## Locating the target maximum zone-centre phonon frequency without LO shift in a screen of crystals of space group P6_3/mmc

Using PBEsol in VASP, we calculate the maximum zone-centre phonon frequency without LO shift of 15 crystals of space group P6_3/mmc one by one until one reaches 127.62 cm⁻¹ within 30.00 cm⁻¹.

Each candidate's mean atomic mass is known beforehand:

\begin{tabular}{lr}
\hline
candidate & mean atomic mass (u) \\
\hline
YAuO2 & 79.5 \\
SiO2 & 20.0 \\
LiAuSn & 107.5 \\
LiYO2 & 32.0 \\
PbSe & 143.1 \\
Pd & 106.4 \\
KNbO2 & 41.0 \\
Hf2GaC & 109.7 \\
Nb2Al3Ni & 54.2 \\
BaHCl & 57.9 \\
CeIrAs & 135.8 \\
CaAgAs & 74.3 \\
Sc2SO2 & 30.8 \\
SrLiP & 41.8 \\
AgBiO2 & 87.2 \\
\hline
\end{tabular}

Earlier results for crystals of space group P6_3/mmc show that those with a higher mean atomic mass mostly have a lower maximum zone-centre phonon frequency without LO shift. This guides the choice.

AgBiO2 comes first and gives 601.70 cm⁻¹. Above target. The next candidate, PbSe, has a higher mean atomic mass of 143.1 u and gives 125.20 cm⁻¹. This is the crystal that was looked for, and the search ends.